At which share of Se replaced by S does the volume per atom of PdSe2 (Pa-3) reach 17.187 Å³, within 0.100 Å³? Runs with SevenNet-0 in SevenNet 0.13.0 answer this. The available settings are 0, 37.5, 50, 87.5 and 100 %. No other setting can be run.

A first run at 37.5 % yields 19.138 Å³. The value is too high. One run gives no direction, so the next run is at 50 %, giving 18.747 Å³. The last two runs, joined by a straight line, point to about 100 %. At 100 %, the nearest available setting, the result is 17.255 Å³. That result is within the tolerance, and the search stops after three runs.

Each run mentioned above appears in the table below, listed in the order it was made.

```
share replaced (%),volume per atom (Å³)
37.5,19.138
50,18.747
100,17.255
```